The aim is to find, among 11 crystals of space group Cmc2_1, a crystal whose minimum direct gap equals 0.97 eV to within 0.10 eV. Candidates are evaluated successively by mBJ calculations with VASP 6.6.1. The crystal structures were relaxed beforehand with r2SCAN.

For every candidate, the mean atomic mass is available beforehand and is summarized in the table.

```
candidate	mean atomic mass (u)
MgZnCdO3	41.68
In3As2P	87.55
Li2SiO3	14.99
Na2GeO3	27.77
Zn3Te2S	80.57
Li2SnO3	30.10
Zn3Se2S	64.36
Hf3N2O3	76.44
Ge3N2O3	36.74
Zn3SO2	43.37
Li2GeO3	22.42
```

Within crystals of space group Cmc2_1, a higher mean atomic mass has mostly been found together with a smaller minimum direct gap in previous results, and this observation informs which candidate is examined next.

1. The first candidate is MgZnCdO3, with a calculated minimum direct gap of 2.73 eV.
2. The result being too high, the search proceeds to Zn3Se2S, whose mean atomic mass of 64.36 u is higher. It returns 3.16 eV.
3. Contrary to the rule of thumb, Zn3Se2S moved the result away from the target. Evidently the mean atomic mass does not account for everything, and the search goes on. With the result too high, In3As2P is selected for its higher mean atomic mass (87.55 u). Its calculated value is 0.93 eV.

This crystal is therefore the one sought, and the search ends after three runs.